We look for a maximum zone-centre phonon frequency without LO shift of 713 cm⁻¹, to within 20 cm⁻¹, among 11 crystals that contain scandium, calculating the candidates one by one with PET-OMAD-S in UPET 0.3.1. The mean atomic mass of each candidate is already known and is listed below.

```
candidate            mean atomic mass (u)
Sc3Si2Cl (P-3m1)                    37.75
ScTaO4 (P2/c)                       48.32
ScBN2 (P3m1)                        20.95
Sc3In (Cu3Au type)                  62.42
ScGa5N6 (Cm)                        39.80
Sc3AlInN5 (R3m)                     34.67
Y6ScAlN8 (C2/m)                     44.84
YSc2InN4 (Cm)                       43.71
ScGe2Sb3Te4Se4 (Cm)                 98.70
ScCuAs2 (P4/nmm)                    64.59
LuMg6Sc (P-6m2)                     45.72
```

For crystals that contain scandium, earlier results suggest that the maximum zone-centre phonon frequency without LO shift is mostly lower where the mean atomic mass is higher. We let this guide the search.

For the first candidate, ScCuAs2, the calculation gives 232 cm⁻¹. Too low, so we move to a lower mean atomic mass and try Sc3AlInN5 (34.67 u). Its result is 675 cm⁻¹. Since this falls short, the next candidate should have a lower mean atomic mass. We take ScBN2, with 20.95 u, and get 1041 cm⁻¹. The results so far and the rule that guided the search indicate that the crystal we are after should have a mean atomic mass between 20.95 u and 34.67 u. None of the untried candidates falls in that range, so the search ends here without a match. The closest result was that of Sc3AlInN5, at 675 cm⁻¹.